Exercise: find the pressure for which the lattice parameter b of Ta2S5 (Cmmm) equals 14.337 Å to within 0.030 Å. We use PBEsol, as implemented in GPAW. Runs are possible only at the settings 0, 1.5, 3 and 4.5 GPa.

We begin at 0 GPa. The result is 14.551 Å. The value so far is too high. We know that pressure usually shortens the lattice parameters. This tells us which side to search. The next setting is 3 GPa, and it gives 14.268 Å. The results at 0 GPa and 3 GPa bracket the target. The next run is at 1.5 GPa, between the two. This gives 14.401 Å. The results for 1.5 GPa and 3 GPa lie on either side of 14.337 Å. These two settings are neighbours. Neither is within the tolerance. We therefore keep 1.5 GPa, whose result is 14.401 Å. The target would be reached at about 2.2 GPa on a straight line between them.